At what pressure is the band gap of PbTe (rock salt) equal to 1.31 eV, within 0.01 eV? We answer with GLLB-SC runs in GPAW 26.7.0. A separate method, PBEsol, was used to relax the structures first. The search is restricted to 0, 0.5, 1 and 1.5 GPa, since no other settings can be run.

At 1.5 GPa, the first run gives 1.22 eV. An end setting was used first and its value is too low. Only one side is left to search, and 1 GPa comes next, with 1.26 eV.

A straight line through the last two runs reaches the target at about 0.38 GPa. The nearest available setting is 0.5 GPa, which gives 1.31 eV. This is within the tolerance, and the search stops here, after three runs.